This workflow searches for the strain along [001] under uniaxial stress that brings the volume per atom of Na3MnPCO7 (P2_1/m) to 11.866 Å³ (tolerance 0.006 Å³). Each run is a PBEsol calculation in VASP. The workflow supports runs at the following settings only: -2, -1, 0, +1 and +2 %.

At 0 %, the initial run yields 11.914 Å³.

Because stretching a crystal usually gives it more volume and the current value is too high, the workflow selects −2 % as the next setting. It returns 11.866 Å³. The run at −2 % gives 11.866 Å³, which is close enough to 11.866 Å³. In total, two runs were needed.